## Searching among crystals of space group P3m1 for a chosen transverse speed of sound

The aim is to find which of 11 crystals of space group P3m1 has a transverse speed of sound of 2.045 km/s, within 0.080 km/s. The transverse speed of sound is calculated with MACE-MPA-0 in MACE, one candidate at a time. Earlier calculations provide the mean nearest-neighbour distance for every candidate. These values are collected in the following table.

| candidate | mean nearest-neighbour distance (Å) |
|---|---|
| HfTi2CN2 | 2.17 |
| LiInTeSe | 2.84 |
| Al3NiIrRu | 2.55 |
| Al2Ga6As7P | 2.47 |
| AlIn3P3N | 2.35 |
| ScAl3In2N6 | 1.98 |
| AlIn2Bi3 | 2.86 |
| VMoSiC | 2.23 |
| Co2Ir | 2.52 |
| TaNb3Cr8 | 2.58 |
| MnCoPd | 2.51 |

Earlier results for crystals of space group P3m1 show that those with a larger mean nearest-neighbour distance mostly have a lower transverse speed of sound. This trend guides the choice of the next candidate.

1. The first calculation, for Al3NiIrRu, yields a transverse speed of sound of 3.157 km/s.
2. The result lies above the target, so the next choice is AlIn2Bi3, with a larger mean nearest-neighbour distance of 2.86 Å. This gives 1.305 km/s.
3. A straight line through the last two results puts the target at a mean nearest-neighbour distance of about 2.74 Å. Of the candidates left, LiInTeSe (2.84 Å) comes nearest, and it gave 1.525 km/s.
4. The result lies below the target, so the next choice is TaNb3Cr8, with a smaller mean nearest-neighbour distance of 2.58 Å. This gives 2.792 km/s.

What the results and the search rule suggest is a crystal with a mean nearest-neighbour distance from 2.58 Å to 2.84 Å. No candidate that has not yet been tried lies in that interval. The search is therefore closed after four runs without a match, and the closest value reached was that of LiInTeSe, at 1.525 km/s.